Screening crystals that contain silicon for a target minimum direct gap

The question is which of 8 crystals that contain silicon has a minimum direct gap of 4.3 eV, within 0.1 eV. I calculate the minimum direct gap with PBEsol+D3(BJ) in GPAW, one candidate at a time. These values use structures that I first relax with PBE.

The mean atomic mass is known for all candidates, as listed below.

```
candidate,structure,mean atomic mass (u)
SiC,P6_3mc,20
Si2SnO6,C222,30
Mg2SiGeO6,Cm,25
Si7SnC8,P3m1,26
Mg2SiSnO6,Cm,29
MgSiN2,Pna2_1,20
SiGeC4N8,P-43m,19
SiGeO4,P-42_1m,27
```

I let earlier results for crystals that contain silicon guide the choice. In those, the minimum direct gap is mostly smaller where the mean atomic mass is higher.

My first calculation is for SiC and gives 3.3 eV.

Since the result lies below the target, I pick SiGeC4N8, whose mean atomic mass is lower at 19 u. It gives 4.4 eV.

This lies within the tolerance, so the search ends with this crystal after two runs.